The aim is to find the biaxial strain in the (0001) plane that gives MoSe2 (R3m) a band gap of 0.71 eV, to within 0.01 eV. We run calculations with PBE+D3(BJ) in VASP 6.6.1 to find it. The runs are limited to -1.5, -0.75, 0, +0.75 and +1.5 %.

We start at 0 %. The result is 0.73 eV. The value is too high. With only one run, we do not know which direction helps. We try -1.5 % next and get 0.79 eV. A linear estimate from the last two runs gives about +0.50 %. The closest setting we have is +0.75 %. The run there gives 0.71 eV. This is within the tolerance of the target, so the search ends.